**Finding the right strain along [0001] under uniaxial stress for a chosen transverse strain in TiSiC2 (P6_3mc)**

For TiSiC2 (P6_3mc), the aim is a transverse strain of 0.692 %, within 0.060 %. The question is what strain along [0001] under uniaxial stress gets there, and PBE calculations in VASP 6.6.1 answer it. The search is confined to -3, -1.5, +1.5 and +3 %, as these are the only settings at which runs can be made.

To begin with, a calculation at +3 % yields −0.574 %. The result so far is too low, and physics points the way: a crystal that is stretched in one direction usually shrinks across it. Moving accordingly to −1.5 % gives 0.336 %. Going by a straight line through the last two runs, the target should be near −3.3 %. The nearest setting, −3 %, produces 0.705 %. That is within the tolerance, so the search ends after three runs.